Calculations with BKS, performed in LAMMPS, are used to find the biaxial strain in the (001) plane at which SiO2 (rutile) has a density of 4.295 g/cm³, allowing a deviation of 0.009 g/cm³. Calculations are available only at the settings 0, +0.75, +1.5 and +2.25 %.

Starting at 0 %, the calculation produces 4.362 g/cm³.
It is established that stretching a crystal usually lowers its density. Since the value so far is too high, the search moved to +1.5 %, where the calculation gave 4.269 g/cm³.
A straight line through the last two runs reaches the target at about +1.08 %. The nearest available setting is +0.75 %, which gives 4.315 g/cm³.
No available setting meets the tolerance. The settings +0.75 % and +1.5 % are neighbours, and the target of 4.295 g/cm³ lies between their results, but neither result is close enough. The closer of the two is +0.75 %, with 4.315 g/cm³. A straight line between the two results reaches the target at about +1.08 %.